At which biaxial strain in the (100) plane does the minimum direct gap of LiBiO2 (P4mm) come to 1.545 eV, within 0.010 eV? Calculations with LDA, carried out in Elk, are used to answer this. The structures entering these calculations were taken from an earlier relaxation with PBE+D3(BJ). A run may be performed at each of the settings 0, +1.5, +3 and +4.5 %, but at no other setting.

The first run, at 0 %, gives 1.651 eV.

The first run, at the extreme setting, gave a value that was too high, which leaves only one direction open. The run at +1.5 % comes next and yields 1.577 eV.

The change was in the right direction but too small. Moving further, to +3 %, gives 1.516 eV.

The target of 1.545 eV lies between the results for +1.5 % and +3 %, which are neighbouring settings, but neither result is within the tolerance. The closer of the two is +3 %, with 1.516 eV. A straight line between the two results reaches the target at about +2.3 %.